### Tuning the volume per atom of Ir (hcp) by biaxial strain in the (0001) plane

This exercise finds the biaxial strain in the (0001) plane giving Ir (hcp) a volume per atom of 14.264 Å³, within 0.030 Å³. All runs are PBEsol calculations in CP2K 2026.2. The calculations can be set up for the following settings and no others: -2, -1, 0, +1 and +2 %.

The search begins at 0 %, with a result of 14.079 Å³. It is known that stretching a crystal usually gives it more volume. The value so far is too low, so the next run uses +2 %, with a result of 14.435 Å³. From the last two runs, a linear estimate gives roughly +1.0 %. The nearest setting is +1 %, with a result of 14.257 Å³. The value is close enough to the target, so the search ends after three runs.